The aim is the pressure giving Ga2AsP (P3m1) a lattice parameter a of 3.89 Å, within 0.01 Å, found by r2SCAN calculations in GPAW. The runs are restricted to 0, 1.5, 3 and 4.5 GPa.

At 0 GPa the result is 3.93 Å.

The value so far is too high. Since pressure usually shortens the lattice parameters, the next run uses 3 GPa, which gives 3.89 Å. The result matches the target of 3.89 Å within the tolerance, so the search ends after two runs.